Screening crystals of space group Pmm2 for a target lattice parameter a

Among 8 crystals of space group Pmm2, we look for one with a lattice parameter a of 3.9328 Å within 0.0400 Å, calculating candidates one at a time with PBEsol+D3(BJ) in GPAW. Each candidate's mean atomic mass, already known, is listed in the table.

```
candidate     mean atomic mass (u)
K2Ga2TeSO2                   51.16
Ga2In2SbAs2P                 83.96
MgCdSeS                      61.94
KGaTeO                       63.10
Al2Se2BrCl                   54.54
BaCaIN                       79.58
SrPbAsI                     124.16
SrCaAsI                      82.38
```

Previous results for crystals of space group Pmm2 link a higher mean atomic mass mostly to a larger lattice parameter a, and the choice is based on this.

We start with KGaTeO, whose lattice parameter a comes out as 3.1689 Å. Too low. The next candidate has a higher mean atomic mass: Ga2In2SbAs2P, at 83.96 u, gives 4.1505 Å. A straight line through the last two points gives a mean atomic mass of about 79.33 u. We take BaCaIN, whose mean atomic mass of 79.58 u is nearest among those left, and obtain 3.9079 Å. This is the crystal sought, and the search ends.